The task is to determine the pressure that brings the volume per atom of Si2SnC (Pmm2) to 16.468 Å³, allowing a deviation of 0.080 Å³. Each run is a PET-OMAD-S calculation in UPET. Consider only 0, 3, 6, 9 and 12 GPa, since runs at any other setting are not possible here.

The run at 0 GPa returns 17.382 Å³. With the value too high, the next setting is chosen on the side indicated by the fact that pressure lowers the volume per atom. This is 3 GPa, and the result is 16.904 Å³. A straight line through the last two runs reaches the target at about 5.7 GPa. The nearest available setting is 6 GPa, which gives 16.494 Å³. The tolerance is satisfied, and the search is complete.